To find an effective electron mass of 0.63 mₑ, within 0.02 mₑ, among 8 crystals of space group Amm2, we calculate the effective electron mass of single candidates in turn, with r2SCAN+rVV10 in VASP. The atomic positions and cell shapes come from an earlier relaxation with r2SCAN. For each candidate, the table lists the band gap from earlier calculations.

| candidate | band gap (eV) |
|---|---|
| ZrSiGe2O6 | 2.92 |
| Zr2HfSiO8 | 4.08 |
| Sc2TaNbN4O2 | 1.64 |
| KHf2AsO6 | 3.77 |
| ZrSiSn2O6 | 2.33 |
| K2NbSbO6 | 1.23 |
| KHf2AlO6 | 3.15 |
| ZrSiPb2O6 | 2.72 |

Among crystals of space group Amm2, a larger band gap has mostly gone together with a larger effective electron mass in earlier results, and this guides our choice. Starting with ZrSiSn2O6, we obtain 0.34 mₑ. Since we are below the target, we choose a crystal with a larger band gap. KHf2AlO6, at 3.15 eV, gives 0.50 mₑ. A linear estimate from the last two results points to a band gap of about 3.82 eV. Of those left, KHf2AsO6 is nearest at 3.77 eV. It gives 1.24 mₑ. After three runs, the search ends without a match. Taken together, the results so far and the rule that guided the search place the wanted crystal at a band gap between 3.15 eV and 3.77 eV, yet none of the untried candidates falls in that range. The closest result was that of KHf2AlO6, at 0.50 mₑ.